**Pressure needed for a given shortest interatomic distance of Li (bcc)**

For Li (bcc), the pressure is adjusted until the shortest interatomic distance comes to 2.92 Å, within 0.01 Å. The shortest interatomic distance is calculated with PBE in the unnamed code. Runs are available only at -1, 0, 0.3, 0.7, 1.5 and 3 GPa.

The first setting is 0 GPa. It gives 2.98 Å.

So far the result is too high. Because pressure usually brings the atoms closer together, the search moved to 0.7 GPa. That run gave 2.93 Å.

The target of 2.92 Å is reached within the tolerance. The search ends here after two runs.